## Finding the biaxial strain in the (0001) plane that gives CdS (wurtzite) a target mean nearest-neighbour distance

Using UPET at the PET-OMat-S level, we searched for the biaxial strain in the (0001) plane giving CdS (wurtzite) a mean nearest-neighbour distance of 2.5535 Å, within 0.0010 Å. Calculations can only be run at the following settings: -2.4, -1.6, -0.8 and 0 %.

At −2.4 % the result is 2.5466 Å.

The value so far is too low. Since stretching a crystal usually moves its atoms apart, the next run uses −0.8 %, which gives 2.5616 Å.

The last two points, joined by a straight line, meet the target at about −1.66 %. We used −1.6 %, the nearest setting, which gives 2.5536 Å.

This is close enough to 2.5535 Å, and the search ends after three runs.